Calculations with PBEsol, run in VASP, can tell us at which thickness of a film with (001) faces the density of states near the Fermi level of NiAu (C2/m) comes to 1.272 states/eV per atom, within a tolerance of 0.010 states/eV per atom. It helps to keep in mind that the calculations cover just 4.3, 8.6, 12.9 and 17.1 Å, and nothing beyond these settings.

Starting at 17.1 Å, the calculation returns 1.241 states/eV per atom. The first run already used a setting at one end of the available range, and its result came out too low. That leaves only settings on one side to try, so the next run uses 12.9 Å. It gives 1.242 states/eV per atom. The direction was right and the step too small. At 8.6 Å, further along, the result is 1.271 states/eV per atom. This result is within the tolerance, which brings the search to an end.